Which of 10 crystals of space group I-4m2 has a maximum zone-centre phonon frequency without LO shift of 492 cm⁻¹ within 10 cm⁻¹? Candidates are calculated one after the other with LDA in CP2K.

Values of volume per atom for each candidate, from earlier calculations, are listed below.

| candidate | volume per atom (Å³) |
|---|---|
| Al2CuPSe2 | 20.6 |
| Bi2AsSeCl | 26.6 |
| Al2InP2N | 17.3 |
| Al2GaSb3 | 28.2 |
| Hg5Se2S3 | 26.1 |
| AlGa2As3 | 22.3 |
| Si2Ge3Sn | 22.6 |
| Ga2GeTe4 | 26.3 |
| Sc2GeTe4 | 27.4 |
| Si2PbC3 | 12.1 |

For crystals of space group I-4m2, earlier results indicate that a larger volume per atom mostly goes with a lower maximum zone-centre phonon frequency without LO shift. The next candidate is chosen on this basis.

The search starts with Hg5Se2S3, which gives 268 cm⁻¹.

The result falls short of the target. The next candidate has a smaller volume per atom: Al2CuPSe2 (20.6 Å³), which gives 440 cm⁻¹.

Fitting a straight line to the last two points, the target corresponds to a volume per atom near 18.9 Å³. Al2InP2N, at 17.3 Å³, is the nearest candidate left and yields 490 cm⁻¹.

With this result the target of 492 cm⁻¹ is met. This is the crystal sought.